The task is to find the pressure that brings the volume per atom of ZnSnO3 (C2/m) to 12.541 Å³. A deviation of up to 0.030 Å³ is accepted. We use PBE in VASP 6.6.1. Only the settings 0, 1.5, 3 and 6 GPa are available for runs.

A first run at 1.5 GPa gives 12.630 Å³. The current result is too high. Because pressure lowers the volume per atom, the search turned to 3 GPa, which gave 12.479 Å³. Two neighbouring settings, 1.5 GPa and 3 GPa, bracket the target of 12.541 Å³. Their results both fall outside the tolerance. No other settings lie between them. The best is 3 GPa, with 12.479 Å³. Interpolating in a straight line gives about 2.4 GPa.